This search looks for the biaxial strain in the (0001) plane at which the band gap of AlN (wurtzite) comes to 4.71 eV, within 0.04 eV. Each run uses LDA in CP2K. Only the values -2, -1, 0, +1 and +2 % can be sampled in the calculations.

A first run at 0 % yields 4.58 eV. The value is too low. With one run, the direction is not yet known. A second run at +2 % gives 4.15 eV. A straight line through the last two runs reaches the target at about -0.6 %. The nearest available setting is -1 %, which gives 4.80 eV. None of the available settings fits. The target of 4.71 eV lies between the results of the neighbouring settings -1 % and 0 %. Neither is close enough. The best is -1 %, which gives 4.80 eV. By a straight line, the target would be reached at about -0.6 %.